Among 14 crystals that contain copper, we look for a maximum zone-centre phonon frequency without LO shift of 196.41 cm⁻¹ within 20.00 cm⁻¹, calculating one candidate after another with PBEsol in VASP. We start from the mean atomic mass of each candidate, already available and shown below.

```
candidate           mean atomic mass (u)
TlCuSe2 (P-4m2)                    106.5
Zn2GaCuTe4 (I-42m)                  96.8
Cu3AgCl4 (P-43m)                    55.0
CuAgPdBi (F-43m)                   121.7
Al2CuPt (P-6m2)                     78.1
CuAsS2 (P3m1)                       50.6
InCu3O2 (P2)                        56.2
CuGeP2 (I-42d)                      49.5
TiTaCu2 (Pmmm)                      89.0
AlCu2Pt (I-4m2)                     87.3
NiCu2Ir (P4mm)                      94.5
Cu2B2SeS3 (C2)                      40.5
CoNiCu2 (Pmmm)                      61.2
AlCu3 (P4/mmm)                      54.4
```

Candidates are chosen using a trend seen in earlier results for crystals that contain copper. Those with a higher mean atomic mass mostly show a lower maximum zone-centre phonon frequency without LO shift.

The calculation for AlCu3, the first candidate, yields a maximum zone-centre phonon frequency without LO shift of 304.52 cm⁻¹.

Too high. The next choice is Al2CuPt, whose mean atomic mass of 78.1 u is higher, and its result is 342.72 cm⁻¹.

Al2CuPt did not follow the expected trend: its result lies further from the target. Other factors besides the mean atomic mass matter, and the search continues. To bring the value down, the next candidate has a higher mean atomic mass. This is TlCuSe2 at 106.5 u, giving 191.47 cm⁻¹.

The result is close enough to 196.41 cm⁻¹, and this crystal completes the search.